Among 8 crystals that contain iodine, I looked for one with a formation energy of -1.209 eV/atom to within 0.030 eV/atom. The calculations were done with PET-OMat-S+D3(BJ) in UPET 0.3.1, one candidate at a time. For reference, these are the volumes per atom of the candidates, known from earlier calculations:

| candidate | structure | volume per atom (Å³) |
|---|---|---|
| CsTlICl | P4mm | 45.4 |
| Sr2H3I | P-3m1 | 19.1 |
| MgInSe2I | P2/m | 28.1 |
| Rb2Au2ICl5 | P1 | 31.1 |
| Li6HS2I | C2 | 17.0 |
| CsRbPb2I6 | P4/mmm | 49.7 |
| Sr2PI | R-3m | 33.5 |
| Cu2HgI4 | P-42m | 32.0 |

Earlier results for crystals that contain iodine show that those with a larger volume per atom mostly have a lower formation energy, so I used that to guide the choice.

1. The first candidate was Sr2PI, with a formation energy of -1.591 eV/atom.
2. Too low, so the search moved to a smaller volume per atom. The next candidate, Sr2H3I with 19.1 Å³, gave -1.029 eV/atom.
3. Since the result is above the target, I moved to a larger volume per atom and took Rb2Au2ICl5 (31.1 Å³), which gave -1.200 eV/atom.

That matches the target of -1.209 eV/atom within the tolerance, so this is the crystal I was looking for. It took three runs to find it.